Which of these 13 sheets that contain tellurium has an energy above the bulk of 0.453 J/m², within 0.007 J/m²? I calculated the energy above the bulk one candidate at a time with r2SCAN+D3(BJ) in VASP.

From earlier calculations, the layer spacing of each candidate is already known:

\begin{tabular}{lrr}
\hline
candidate & form & layer spacing (Å) \\
\hline
TiTe2 & 3 layers & 6.658 \\
Bi3SbTe4S2 & 2 layers & 10.119 \\
GaTe & 3 layers & 8.477 \\
GaTeCl & 2 layers & 7.275 \\
WMoTeSe3 & 2 layers & 6.564 \\
Zr4Te5Se3 & 2 layers & 6.599 \\
ScSiTe3 & 2 layers & 7.184 \\
TiPtTe2Se2 & 3 layers & 6.221 \\
InBi2SbTe6 & 2 layers & 10.379 \\
HfTaTe2S2 & 2 layers & 6.525 \\
GaInTeSe & 2 layers & 8.487 \\
Ga2TeSe & 4 layers & 8.272 \\
Ga2TeS & 4 layers & 8.033 \\
\hline
\end{tabular}

The choice leans on earlier results for sheets that contain tellurium, where a larger layer spacing has mostly meant a lower energy above the bulk.

1. I started with WMoTeSe3, which gives an energy above the bulk of 0.461 J/m².
2. Too high. Going to a larger layer spacing, I picked TiTe2 (6.658 Å), which gives 0.449 J/m².

This result fits, so this crystal is the answer and the search ends.